The question now is which of 10 crystals that contain antimony has a band gap of 1.483 eV, to within 0.030 eV. I calculate the band gap with r2SCANh in VASP 6.6.1, one candidate at a time. The crystal structures had been relaxed beforehand with a different method, r2SCAN.

I already know the mean atomic mass of all candidates. Here it is:

| candidate | structure | mean atomic mass (u) |
|---|---|---|
| LiBeSb | P6_3mc | 45.90 |
| Be2GeSnSb4 | I-4 | 87.05 |
| AlGa5Sb2As4 | P1 | 76.57 |
| GaIn5Sb3As3 | Cm | 102.82 |
| ScPdSb | half-Heusler | 91.05 |
| Ga3SbAs2 | Imm2 | 80.13 |
| YNiSb | half-Heusler | 89.79 |
| LiCdSb | P6_3mc | 80.37 |
| Sn2Sb2Te3S2 | Cm | 103.10 |
| LuNiSb | half-Heusler | 118.47 |

Within crystals that contain antimony, earlier results point to a trend: the mean atomic mass and the band gap mostly move in opposite directions. I choose the next candidate with this in mind. To begin, I calculate LuNiSb and obtain a band gap of 0.604 eV. That is too low, so I turn to a crystal with a lower mean atomic mass: AlGa5Sb2As4, at 76.57 u. It gives 1.226 eV. Since the value lies below the target, I choose a crystal with a lower mean atomic mass. This is LiBeSb (45.90 u), which gives 1.494 eV. This is close enough to the target of 1.483 eV, so I stop here with this crystal after three runs.